Question: at which biaxial strain in the (001) plane does the mean nearest-neighbour distance of TaNbCN (Pm) reach 2.2341 Å, within 0.0020 Å? Answered with PBEsol calculations in VASP. Calculations can be done at -1, 0, +1 and +2 % only.

At 0 % the calculation gives 2.2221 Å. The last result is too low, and stretching a crystal usually moves its atoms apart. The next run therefore uses +1 % and gives 2.2345 Å. This meets the target within the tolerance, and no further runs are needed. An interpolation between runs gives about +0.97 % for exactly 2.2341 Å.